This section traces a search for the biaxial strain in the (0001) plane at which the mean nearest-neighbour distance of BaTiO3 (R3m) equals 2.062 Å, within 0.001 Å, based on PBE calculations performed in VASP. Calculations are available only at the following settings: -2.4, -1.2, 0, +1.2 and +2.4 %.

We begin at 0 %, where the calculation yields 2.058 Å. That falls short of the target. To learn which way the value moves, a second run is made at −1.2 %, yielding 2.060 Å. A linear estimate from the last two results places the target near −2.4 %. We therefore run at −2.4 %, the closest available setting, and obtain 2.063 Å. The value falls within the tolerance, and the search stops here, having used three runs.